## Strain along [1-100] under uniaxial stress and the transverse strain of AlBP2 (P3m1)

The aim of this series of runs is to find the strain along [1-100] under uniaxial stress at which the transverse strain of AlBP2 (P3m1) reaches 0.22 %, within 0.05 %. Each run is an r2SCAN calculation in VASP. Runs can be carried out at -3, -1.5, +1.5 and +3 % and at no other settings.

At +3 %, the starting point, the calculation yields -0.47 %.
The result up to here was too low. Given that a crystal that is stretched in one direction usually shrinks across it, the appropriate next setting was +1.5 %, and it gave -0.24 %.
A straight line through the last two runs reaches the target at about -1.5 %. The nearest available setting is -1.5 %, and the run there gives 0.25 %.
This is within the tolerance of the target, so the search ended here after three runs.